This entry documents a search for the strain along [010] under uniaxial stress at which WMo (Amm2) attains a density of 14.479 g/cm³ (tolerance 0.010 g/cm³), using PET-OMat-S in UPET 0.3.1. Results exist for the settings -1.5, -0.75, 0, +0.75 and +1.5 % only. Intermediate settings were not computed.

The search begins at 0 %, where the result is 14.534 g/cm³. As stretching a crystal usually lowers its density, and the value obtained so far was too high, the search continued with +0.75 %. The result was 14.484 g/cm³. The search therefore ends, having required two runs in total.